We want to find the biaxial strain in the (001) plane at which ReMo3Se4S4 (Pm) has a mean nearest-neighbour distance of 2.4280 Å, give or take 0.0010 Å. To get there, we run r2SCAN+D3(BJ) in VASP. We can only run it at -2.4, -1.2, 0, +1.2 and +2.4 %, so those are the settings to pick from.

Our first run is at 0 %, and it comes out at 2.4300 Å. The value so far is too high, and we know that stretching a crystal usually moves its atoms apart. That points us to −2.4 %, which gives 2.4202 Å. The results at −2.4 % and 0 % straddle the target, so we go to −1.2 %, between the two, and get 2.4249 Å. The target of 2.4280 Å lies between the results for −1.2 % and 0 %, which are neighbouring settings, but neither one is within the tolerance. The closer of the two is 0 %, at 2.4300 Å. A straight line between the two results would hit the target at about −0.5 %.